**Data on NbAlRu2 (Heusler): pressure and the resulting longitudinal speed of sound**

The aim is to find the pressure at which the longitudinal speed of sound of NbAlRu2 (Heusler) reaches 6.764 km/s, to within 0.020 km/s. The longitudinal speed of sound is calculated with PET-OMAD-S in UPET. Calculations are available only at the following settings: 0, 3, 6, 9 and 12 GPa.

A first calculation at 0 GPa gives 6.532 km/s. With the first value too low at an end of the available range, all remaining settings lie on one side of it. Next comes 3 GPa, at which the result is 6.643 km/s. A straight line through the last two runs reaches the target at about 6.3 GPa. The nearest available setting is 6 GPa, which gives 6.753 km/s. This is within the tolerance, and the search ends after three runs.